Using Quantum ESPRESSO with PBE, we search for the biaxial strain in the (0001) plane at which the strain normal to the plane of Ni3N (P6_322) equals -2.22 % to within 0.20 %. We are restricted here to a fixed set of settings, namely -2, -1, +1 and +2 %.

A first run at -1 % gives a value of 1.15 %.

The result is too high. Physics helps with the next choice here: a crystal that is stretched in a plane usually gets thinner across it. Following this, we move to +2 %, which gives -2.21 %.

Since this falls within the tolerance, the search ends after two runs.